At which strain along [100] under uniaxial stress does the mean nearest-neighbour distance of VWO4 (Cmmm) come to 1.924 Å? We accept results within 0.001 Å. The calculations use PBEsol in VASP. Only the following settings are possible for the runs: -3, -2, -1 and 0 %.

We begin with a run at 0 %. It gives 1.939 Å. The result was too high, so the setting had to change. From physics, stretching a crystal usually moves its atoms apart. This points to −2 %, which gave 1.929 Å. We draw a straight line through the last two results. It meets the target at about −3.0 %. So we run at −3 %, the closest available setting, and get 1.924 Å. So the target of 1.924 Å is met within the tolerance. It took three runs.